### Matching the lattice parameter c of SrLi4TeC (R3m) to a target value through the pressure

The pressure at which the lattice parameter c of SrLi4TeC (R3m) reaches 23.05 Å, within 0.08 Å, is sought by calculations with rSCAN in GPAW 26.7.0. No settings other than 0, 3, 6 and 9 GPa were considered in the runs.

The search is started at 0 GPa, which gives 24.24 Å. The result is too high, and pressure usually shortens the lattice parameters. The next setting is therefore 6 GPa, for which 23.03 Å is obtained. With this, the tolerance is satisfied. In total, two runs were made. For exactly 23.05 Å, interpolation between the runs suggests a setting of about 5.90 GPa.